Searching films with (11-20) faces for a target electron affinity

Target: an electron affinity of 3.2 eV ± 0.1 eV, among 11 films with (11-20) faces. Each electron affinity is calculated individually with HSE06 in VASP 6.6.1. The geometries used here were relaxed with PBE in a separate step.

The band gap of each candidate is known from earlier calculations:

```
candidate,crystal structure,film,band gap (eV)
LaCuSO(11-20),P-6m2,4.0 Å,3.24
SnPbSeS(11-20),R3m,6.4 Å,0.85
In2SbAs(11-20),P3m1,6.8 Å,1.33
CsRbICl(11-20),R3m,7.7 Å,4.27
MgZrN2(11-20),R-3m,8.0 Å,1.75
ZnGeN2(11-20),R3m,4.8 Å,1.51
MgCdS2(11-20),P3m1,8.2 Å,3.50
SiGe5(11-20),P3m1,"8.1 Å, H-capped",1.70
ZnSnN2(11-20),R3m,6.8 Å,0.88
CdPbTeSe(11-20),R3m,6.5 Å,2.28
AlGaSbAs(11-20),R3m,8.5 Å,1.54
```

In earlier results for films with (11-20) faces, the electron affinity is mostly smaller where the band gap is larger. The search relies on this within these crystals.

The first candidate is AlGaSbAs(11-20), with an electron affinity of 3.8 eV. The result is above the target. We move to a larger band gap and try CdPbTeSe(11-20) (2.28 eV), which gives 3.1 eV. This is within tolerance: CdPbTeSe(11-20) gives 3.1 eV for a target of 3.2 eV, after two runs.